Sought here is the pressure that gives ZnW6SiSe6 (P-6) a volume per atom of 18.4 Å³ within 0.1 Å³. The values come from PBE in VASP. At settings other than 0, 3, 6 and 9 GPa, no runs can be done.

Starting at 0 GPa yields 19.6 Å³.

Next is 3 GPa, chosen because pressure lowers the volume per atom and the value so far is too high. It gives 18.4 Å³.

This falls within the tolerance, so the search for 18.4 Å³ ends with two runs.